**Selection among crystals of space group I4/mmm that contain iridium by elastic constant C13**

The aim is to identify, among 9 crystals of space group I4/mmm that contain iridium, a crystal whose elastic constant C13 is 95 GPa within 4 GPa. Candidates are calculated sequentially with MACE-MPA-0, using MACE.

For each candidate, the formation energy from earlier calculations is given in the following table.

| candidate | formation energy (eV/atom) |
|---|---|
| HoIr2Sn2 | -0.394 |
| NbAl5Ir2 | -0.635 |
| NiIrRu2 | 0.066 |
| CuIr2 | 0.104 |
| Ir2Si2Ge | -0.346 |
| Co2Ir2Ru | 0.034 |
| V7Ir | -0.251 |
| Ni2IrSi6 | -0.412 |
| Cu2Ir | 0.149 |

Earlier results for crystals of space group I4/mmm that contain iridium show that those with a higher formation energy mostly have a higher elastic constant C13. This guides the choice of candidates. The first calculation, for V7Ir, gives 153 GPa. With the value too high, the next choice is NbAl5Ir2, whose formation energy of -0.635 eV/atom is lower. The calculation gives 96 GPa. With this result the target of 95 GPa is met within the tolerance, and the search among the crystals ends here.